Refractive index across crystals of two elements: looking for a match

Target: a refractive index of 2.96, within 0.04, among 8 crystals of two elements. Calculations are PBEsol in VASP, one candidate per run.

Here is the band gap of each candidate, as known from earlier work:

```
candidate    structure  band gap (eV)
GaN          NiAs type          1.190
BeTe          wurtzite          2.099
MgH2              Pnma          1.715
Sc2O3              R3m          2.910
BeS        zinc blende          2.914
GeO2             I-42d          3.759
CsF          rock salt          5.361
CN                Pnnm          3.760
```

Earlier results for crystals of two elements show that those with a larger band gap mostly have a lower refractive index. I use this to choose the next candidate.

For CN, the first candidate, the result is 2.30.

That is too low, so next is a crystal with a smaller band gap: BeTe, at 2.099 eV. It gives 2.74.

By a straight line through the last two points, the target lies at a band gap of about 1.269 eV. Of the candidates left, GaN is closest with 1.190 eV. It gives 2.97.

Close enough to 2.96. This is the one.